### Finding the biaxial strain in the (0001) plane that gives RbPb2PBr2 (P-6m2) the density we want

Here is how I looked for the biaxial strain in the (0001) plane that brings the density of RbPb2PBr2 (P-6m2) to 6.038 g/cm³, within 0.020 g/cm³. All runs used PET-MAD-S 1.6 in UPET 0.3.1. Keep in mind that the calculations can only be done at -2, -1, 0, +1 and +2 %.

The first run, at 0 %, gave 5.912 g/cm³.

With the current value too low, and given that stretching a crystal usually lowers its density, the sensible next step was -1 %. It produced 5.989 g/cm³.

From a linear estimate through the last two runs, the target should be at about -1.6 %. At -2 %, the nearest available setting, the result was 6.069 g/cm³.

Neither of the adjacent settings -2 % and -1 % gets within the tolerance, although 6.038 g/cm³ lies between what they give. The best of them is -2 %, with 6.069 g/cm³. By linear interpolation the target would be reached at about -1.6 %, which is not one of the available settings.